The question here: at what biaxial strain in the (0001) plane does the volume per atom of NiMoP2 (P-3m1) reach 13.112 Å³, within 0.020 Å³? We answer it with MACE-MPA-0 calculations in MACE 0.3.16. Calculations can be done at -1.6, -0.8, 0, +0.8 and +1.6 % and at no other settings.

Our first calculation is at 0 %, and it gives 13.332 Å³.

So far the result is too high. We know that stretching a crystal usually gives it more volume. That points us to -1.6 %, and this run gives 13.120 Å³.

This lands close enough to 13.112 Å³, and we stop.